# Search over share of Al replaced by Ti for a target density of AlRu (CsCl type)

Using VASP with r2SCAN, I looked for the share of Al replaced by Ti at which the density of AlRu (CsCl type) came to 8.554 g/cm³, allowing a deviation of 0.030 g/cm³. I was limited to runs at 0, 25, 50, 75 and 100 %, so no intermediate settings were tried.

Starting at 25 %, I got 8.163 g/cm³.

Too low, and one point was not enough to know the direction. A second run at 75 % gave 8.453 g/cm³.

A straight line through the last two runs reached the target at about 92 %. The nearest available setting was 100 %, which gave 8.553 g/cm³.

That was within the tolerance of the target, so the search stopped there.